We want a lattice parameter c of 5.1943 Å for Ga2CO (P3m1), within 0.0070 Å. The setting to change is the pressure. All runs are PBEsol calculations in SIESTA 5.4.2. Only a fixed set of settings can be used. These are 0, 2.5, 5, 7.5 and 10 GPa.

We begin with 0 GPa and obtain 5.2551 Å. From physics we know that pressure usually shortens the lattice parameters. The current value is too high, so we move to 5 GPa. The result is 5.1744 Å. The target lies between the results at 0 GPa and 5 GPa. So we try 2.5 GPa, which lies between them. It gives 5.2101 Å. We end with the pair 2.5 GPa and 5 GPa. They are neighbours, and their results lie on either side of 5.1943 Å. Neither is within the tolerance. The closer one is 2.5 GPa, at 5.2101 Å. Along a straight line between the two results, the target would be reached at about 3.6 GPa.